**Matching a wanted volume per atom within a set of crystals that contain fluorine**

This brief records a search among 16 crystals that contain fluorine for a volume per atom of 18.74 Å³ (tolerance 0.40 Å³). Each candidate is calculated in turn with SIESTA 5.4.2 at the revPBE level. For all candidates, the mean atomic mass is available in advance, as follows.

| candidate | structure | mean atomic mass (u) |
|---|---|---|
| BaPdF4 | I4/mcm | 53 |
| ZrNF | half-Heusler | 41 |
| CaMgF4 | P4/mmm | 23 |
| ZnF2 | P4_2/mnm | 34 |
| CaMg3F8 | Pm-3m | 22 |
| Cr2F5 | C2/c | 28 |
| Na2YAuF6 | Fm-3m | 45 |
| CdSnF6 | R-3 | 43 |
| MgZnF4 | Cmmm | 28 |
| CsNaF2 | R-3m | 48 |
| CaF2 | Pmc2_1 | 26 |
| FeCoF4 | Cmmm | 32 |
| Ca3MgF8 | Pm-3m | 25 |
| CsCuF2 | R-3m | 59 |
| MgF2 | P4_2/mnm | 21 |
| CsKF2 | R-3m | 53 |

Among crystals that contain fluorine, a higher mean atomic mass has in earlier results mostly gone together with a larger volume per atom. The search makes use of this tendency. The search starts with Ca3MgF8, and the result is 13.64 Å³. Since the value falls short of the target, the next candidate has a higher mean atomic mass. This is ZrNF (41 u), which yields 11.98 Å³. The value for ZrNF runs counter to the rule of thumb, moving away from the target. Mean atomic mass is therefore not the sole guide, and further candidates are considered. Since the value falls short of the target, the next candidate has a higher mean atomic mass. This is CsCuF2 (59 u), which yields 18.68 Å³. This is the crystal that was sought, and the search ends here.